Which of 10 crystals of three elements reaches a mean nearest-neighbour distance of 2.450 Å, within 0.010 Å? To answer this, I computed the mean nearest-neighbour distance of one candidate at a time with EAM in LAMMPS.

The following table lists the mean atomic mass, already known for every candidate.

| candidate | mean atomic mass (u) |
|---|---|
| TaW2Mo (C2/m) | 161.1 |
| Cu2AgPt (P2) | 107.5 |
| Al8CoNi3 (Pm-3m) | 37.6 |
| Ag2Au3Pt5 (P1) | 178.2 |
| Al3CoNi (R3m) | 39.7 |
| TiTaMo4 (P2/m) | 102.1 |
| CoCu2Pt (P4mm) | 95.3 |
| TiAlNi6 (P4/mmm) | 53.4 |
| Al4CuPt3 (R3) | 94.6 |
| Co3Ni4Cu (P4mm) | 59.4 |

For crystals of three elements, previous results indicate that the mean nearest-neighbour distance is mostly larger when the mean atomic mass is higher. This guided my selection.

The search opened with Al8CoNi3, which yielded 2.428 Å.

That is too low. Moving to a higher mean atomic mass, I calculated TiAlNi6, whose mean atomic mass is 53.4 u, and found 2.574 Å.

Drawing a straight line through the two most recent points, I expect the target at a mean atomic mass of roughly 40.0 u. I therefore calculated Al3CoNi, whose mean atomic mass of 39.7 u is the closest left, and obtained 2.490 Å.

The search did not yield a crystal with the target value of 2.450 Å. From the trend in my results and the rule I followed, the mean atomic mass of such a crystal should lie between 37.6 u and 39.7 u, but no candidate that I have not yet computed falls there. The closest was Al8CoNi3, with 2.428 Å.